### MgO (rock salt): setting the minimum direct gap with the pressure

We want to find the pressure at which MgO (rock salt) has a minimum direct gap of 6.218 eV, give or take 0.010 eV. To find it, we run LAK calculations in VASP. The available settings are limited to 0, 1.5, 3 and 4.5 GPa.

The first calculation is done at 1.5 GPa. It comes out at 6.044 eV. Too low so far. To see which way the value moves, we make a second run at 3 GPa, which gives 6.135 eV. The last two runs, joined by a straight line, put the target at roughly 4.4 GPa. At 4.5 GPa, the closest setting to that, the result is 6.223 eV. The result is close enough to the target, so we are done after three runs.

To close this part, the table below shows each of the runs in turn, in the order they were made.

| pressure (GPa) | minimum direct gap (eV) |
|---|---|
| 1.5 | 6.044 |
| 3 | 6.135 |
| 4.5 | 6.223 |